This section searches 11 crystals that contain sulfur for a density of 5.3 g/cm³ ± 0.2 g/cm³. Calculations use LDA in the unnamed plane-wave code, one candidate at a time.

Mean atomic mass is already known for each candidate:

```
candidate           mean atomic mass (u)
BaTiS3 (P6_3/mmc)                     56
Pb3TeS2 (I4/mmm)                     136
Mn3ZnS4 (Pm-3m)                       45
Ta2SeS3 (P3m1)                        90
ScAlGa2S6 (R3)                        40
WMoSe2S2 (P3m1)                       84
Re2TeSe2S (P3m1)                     115
MnNiS2 (Fd-3m)                        44
FeCu3Se2S2 (P-42m)                    59
HfW2SnS8 (Pmm2)                       77
CsTiSeS (Pmm2)                        73
```

In earlier results for crystals that contain sulfur, mean atomic mass and density mostly rise together: a higher mean atomic mass means a higher density. This informs which candidate is tried.

First calculated: Pb3TeS2, with a density of 8.1 g/cm³.

Above target. A candidate with a lower mean atomic mass is taken: Ta2SeS3, mean atomic mass = 90 u, giving 8.0 g/cm³.

Since the value is above the target, Mn3ZnS4 is chosen for its lower mean atomic mass (45 u). Result: 5.2 g/cm³.

With 5.2 g/cm³, Mn3ZnS4 meets the target of 5.3 g/cm³ after three runs.